Question: at which biaxial strain in the (11-20) plane does the density of ScInCdO4 (R3m) reach 5.90 g/cm³, within 0.01 g/cm³? We answer this with PET-OMAD-S calculations in UPET 0.3.1. Runs are only possible at -3, -2, -1 and 0 %.

At -3 %, the first calculation gives 5.94 g/cm³. The last result is too high. The relevant physics is that stretching a crystal usually lowers its density. -2 % lies on the side this suggests. Its result is 5.90 g/cm³. This value is close enough to the target of 5.90 g/cm³. The search took two runs.